### Search among crystals of space group I-4m2 for a target density of states near the Fermi level

This entry searches 11 crystals of space group I-4m2 for a density of states near the Fermi level of 0.852 states/eV per atom within 0.040 states/eV per atom. Each candidate is calculated in turn with WC in SIESTA 5.4.2. The geometries were relaxed with PBEsol prior to these calculations.

Known values of mean atomic mass for all candidates:

| candidate | mean atomic mass (u) |
|---|---|
| CoNiPt2 | 126.95 |
| LaTaCd2N4 | 75.09 |
| BaSrSi4 | 56.22 |
| FeCoPt2 | 126.23 |
| CoCuPt2 | 128.16 |
| LaTaZn2N4 | 63.33 |
| CaCoNiAs2 | 61.51 |
| TiWO4 | 49.28 |
| LaMnRuSi2 | 70.22 |
| RbZrFeAs2 | 76.48 |
| FeCo2Ni | 58.10 |

Within crystals of space group I-4m2, earlier data link a higher mean atomic mass with a higher density of states near the Fermi level in most cases. This guides the choice, and the rule is not applied beyond crystals of space group I-4m2.

The first candidate is CoNiPt2, with a density of states near the Fermi level of 1.179 states/eV per atom. This is too high, so a crystal with a lower mean atomic mass is next: RbZrFeAs2, with 76.48 u. It gives 0.489 states/eV per atom. The result falls short of the target. Next is FeCoPt2, whose mean atomic mass is higher at 126.23 u, and it gives 0.867 states/eV per atom. This crystal is the one that was looked for. No further candidates are checked.